Question: what share of B replaced by Al gives BP (zinc blende) a mean nearest-neighbour distance of 2.119 Å, within 0.010 Å? The runs below use LDA as implemented in Quantum ESPRESSO. Runs are available at 0, 25, 50, 75 and 100 % and at no other settings.

My first run is at 25 %. It gives 2.037 Å. That is too low, and one run does not show which way to go, so I try 0 %. It gives 1.946 Å. A straight line through the last two runs reaches the target at about 48 %. The nearest available setting is 50 %, which gives 2.096 Å. The value moved the right way but stopped short, so I try 100 %, further along. It gives 2.352 Å. The target lies between the results at 50 % and 100 %, so I run 75 %, between them. It gives 2.147 Å. Outcome: no suitable setting. 50 % and 75 % are neighbouring settings whose results enclose 2.119 Å, but each misses the tolerance. Best of the two is 50 % (2.096 Å). By linear interpolation the target would be met at about 61 %.

For reference, I give the full list of runs in the order in which they were carried out.

| share replaced (%) | mean nearest-neighbour distance (Å) |
|---|---|
| 25 | 2.037 |
| 0 | 1.946 |
| 50 | 2.096 |
| 100 | 2.352 |
| 75 | 2.147 |